For YInSi2O7 (C2), I searched for the strain along [001] under uniaxial stress that gives a volume per atom of 12.71 Å³ within 0.01 Å³, using calculations with PET-OMat-S in UPET. The settings available to me were -3, -2, -1 and 0 %, and no others.

I started at 0 % and got 12.84 Å³. Because stretching a crystal usually gives it more volume, and my value was too high, I tried -1 % next and obtained 12.79 Å³. Using the last two runs for a linear estimate, I expected the target at roughly -2.6 %. At -3 %, the closest setting I had, the result was 12.71 Å³. Since this lies within the tolerance, I took it as the final result and stopped.